This section looks for a crystal among 9 crystals of space group P-43m that contain tellurium whose band gap is 2.60 eV, within 0.08 eV. Candidates are calculated one after another with r2SCAN in GPAW. For the crystal structures, a prior relaxation with PBEsol was used. The following table lists the known mean atomic mass of each candidate.

```
candidate   mean atomic mass (u)
K4SnTe4                     87.3
Rb3KNa4Te4                  74.8
RbK3Na4Te4                  67.1
TaCu3Te4                   110.2
Hg4TeS3                    128.3
Na3CaYTe4                   78.7
NbCu3Te4                    99.2
Be3HgTe4                    92.3
BeHg3Te4                   140.1
```

For crystals of space group P-43m that contain tellurium, earlier results suggest that the band gap is mostly smaller where the mean atomic mass is higher. Candidates are chosen with this in mind.

A first calculation for K4SnTe4 yields a band gap of 1.13 eV. Too low. The search turns to Rb3KNa4Te4, whose mean atomic mass of 74.8 u is lower, and finds 2.48 eV. That is too low, so a crystal with a lower mean atomic mass comes next: RbK3Na4Te4, with 67.1 u. It gives 2.58 eV. This is the crystal that was looked for, so the search ends here.